## Locating the biaxial strain in the (001) plane at which ZnS (zinc blende) attains a prescribed volume per atom

For ZnS (zinc blende), the aim is to find the biaxial strain in the (001) plane at which the volume per atom comes to 19.519 Å³ within 0.030 Å³. Calculations with PET-OMat-S, carried out in UPET 0.3.1, settle the matter. Runs are possible at no settings other than -3.6, -2.4, -1.2 and 0 %, so the question can be answered only to within the spacing of this set.

The search opens with a run at 0 %, which gives 20.204 Å³. It is known that stretching a crystal usually gives it more volume. With the current value too high, this fixes the side on which the search must continue, and the run with -2.4 % returned 19.757 Å³. A straight line through the last two runs reaches the target at about -3.7 %. The nearest available setting is -3.6 %, which gives 19.530 Å³. This lies within the tolerance, and the search ends here.